A target band gap among crystals of space group P1

Suppose we want a crystal with a band gap of 3.676 eV, give or take 0.200 eV, among 11 crystals of space group P1. We calculate the band gap of the candidates one by one with r2SCAN, using GPAW 26.7.0. Keep in mind that a different method, PBE, was used to relax the crystal structures before these calculations were done. Here are the candidates with their mean atomic mass, which is known in advance.

```
candidate,mean atomic mass (u)
Al5InWO12,32.9
ScAl2Ga2N5,30.8
Al5GaWO12,30.6
NaLi7B4O10,12.5
Si2GeSnO8,31.3
AlGaIn8As4P6,75.0
Na2Li2B2O5,14.7
ScInSiGeO7,33.9
Al6GaInB4As12,53.7
In2Cu2Te2SeS,90.4
LiAuS2,67.0
```

Our choice was guided by earlier results for crystals of space group P1, which show that those with a higher mean atomic mass mostly have a smaller band gap. The first candidate is AlGaIn8As4P6, and its band gap comes out as 0.657 eV. We need to bring the value up, so the next crystal should have a lower mean atomic mass. We pick Si2GeSnO8 (31.3 u) and get 3.579 eV. So this is the crystal that was sought, and the search ends at this point.